For Li4TeO5 (P-1), the effective hole mass depends on biaxial strain in the (010) plane. Which value gives 1.812 mₑ, within 0.030 mₑ? PW91 calculations in GPAW decide. The structures were relaxed beforehand with PBEsol, a different method. The choice of settings is fixed. Calculations can be done at -4.5, -3, -1.5 and 0 %, and at no other values.

Run one is at 0 %. It yields 2.357 mₑ. Because the first run sat at the end of the range and came out too high, only one side can be searched. -1.5 % is tried next. It yields 2.075 mₑ. A straight line through the last two runs reaches the target near -2.9 %. The closest available setting is -3 %. It gives 1.915 mₑ. By a straight line through the last two points, the target lies at about -4.0 %. The run at -4.5 %, the nearest setting, gives 1.819 mₑ. That is close enough to 1.812 mₑ. The search stops after four runs.